We screened 13 crystals of three elements for a band gap of 0.4 eV, within 0.1 eV, by calculating one candidate at a time with LDA in PySCF. The geometries were taken from an earlier relaxation with PBE. Each candidate is listed below together with its known mean atomic mass.

\begin{tabular}{lr}
\hline
candidate & mean atomic mass (u) \\
\hline
ZnCdO2 (P-4m2) & 52.45 \\
GeSnO4 (Cmmm) & 42.56 \\
TaNbSe8 (P422) & 90.56 \\
AlBN2 (P3m1) & 16.45 \\
KTaO3 (cubic perovskite) & 53.61 \\
HfTa2Si6 (C222) & 78.77 \\
Al4SbAs3 (P-43m) & 56.81 \\
RbIO3 (R3m) & 52.07 \\
Al2SbP (R3m) & 51.67 \\
InAlN2 (P3m1) & 42.45 \\
Ta2NbN3 (P-62m) & 82.80 \\
Si7PbC8 (P3m1) & 31.24 \\
SiGeSn2 (P3m1) & 84.53 \\
\hline
\end{tabular}

Candidates were chosen according to earlier findings for crystals of three elements, in which a higher mean atomic mass mostly accompanied a smaller band gap.

We began with Al2SbP, which gave 0.2 eV. To raise the result, we selected GeSnO4, whose mean atomic mass of 42.56 u was lower, and obtained 0.4 eV. The search among crystals ended here, as this candidate matched the target within the tolerance.